## Which of the crystals that contain tin has the minimum direct gap we are after?

We have 13 crystals that contain tin and want one whose minimum direct gap is 1.533 eV, give or take 0.100 eV. The minimum direct gap is calculated with VASP at the MGGAC level, one crystal at a time. Before these calculations, the crystal structures were relaxed with a different method, r2SCAN.

The following table gives the mean atomic mass of each candidate. These values are already known.

```
candidate	structure	mean atomic mass (u)
Mg2GeSnO6	R3	33.6
Mg2GeSnSe6	R3	71.4
Si7Sn	P-4m2	39.4
PtSnO4	P2/m	63.0
Sn3P4	P-43m	68.6
PtSnS4	P2/m	73.7
Ba2TiSnS6	P4mm	63.4
ZnSnN2	R-3m	53.0
ZnSnSb2	P-4m2	106.9
Zn2SiSnO6	R3	37.4
HfSnPb2O6	P4/mmm	80.8
TiSnF6	Fm-3m	35.1
ZnSnP2	P-4m2	61.5
```

Earlier results for crystals that contain tin show that those with a higher mean atomic mass mostly have a smaller minimum direct gap. We use this to guide our choice.

Our first calculation is for PtSnS4, and it gives 0.472 eV.

We are below the target, so we go to ZnSnN2, whose mean atomic mass is lower at 53.0 u. This gives 1.721 eV.

If we draw a straight line through the last two results, the target falls at a mean atomic mass of roughly 56.1 u. The closest remaining candidate is ZnSnP2 (61.5 u), which gives 1.613 eV.

That is close enough to the target of 1.533 eV, so the search ends with this crystal.